We are looking for a crystal among 12 crystals of space group C2/c whose minimum direct gap is 5.16 eV, to within 0.20 eV. Each candidate is calculated with PBEsol in Quantum ESPRESSO 7.5, one after the other. Previous calculations supply the mean nearest-neighbour distance of each candidate. They are summarised in the following table.

| candidate | mean nearest-neighbour distance (Å) |
|---|---|
| Cu2GeO2 | 1.8805 |
| NaScSi2O6 | 1.7404 |
| LiNbO3 | 1.9420 |
| GaAuO3 | 1.9818 |
| PdAs2 | 2.4306 |
| CaSi2O5 | 1.7320 |
| Hf2N2O | 2.0725 |
| Nb2O5 | 1.8619 |
| LaNbS4 | 2.4544 |
| NaLiV2O6 | 1.7793 |
| Zr3HfSe8 | 2.6273 |
| NiP2 | 2.1787 |

Among crystals of space group C2/c, a larger mean nearest-neighbour distance has mostly gone together with a smaller minimum direct gap in earlier results. That trend helps decide which candidate to try next.

Our first calculation was for GaAuO3. Its minimum direct gap is 1.61 eV. The result is below the target, which points to a crystal with a smaller mean nearest-neighbour distance. Next is NaScSi2O6 (1.7404 Å), giving 5.30 eV. The result lies close enough to 5.16 eV, which makes this crystal the one we wanted. The search ended after two runs.